**Finding the share of Pt replaced by Pd that brings CrPt3 (Cu3Au type) to a chosen density of states near the Fermi level**

We look for the share of Pt replaced by Pd that brings the density of states near the Fermi level of CrPt3 (Cu3Au type) to 1.090 states/eV per atom, within 0.006 states/eV per atom, using LDA calculations in FLEUR MaX-R8.1. We take the structures as relaxed with PBEsol and do not relax them again. Only the settings 0, 33.3, 50, 83.3 and 100 % are available for calculation.

The search opens at 33.3 % with a result of 1.127 states/eV per atom. This exceeds the target. A second setting, 83.3 %, tells us more: it gives 1.186 states/eV per atom.

Drawing a straight line through the two latest points puts the target near 2 %. At 0 %, the nearest setting we can use, the value is 1.094 states/eV per atom. This result lies close enough to the target of 1.090 states/eV per atom, and the search ends after three runs.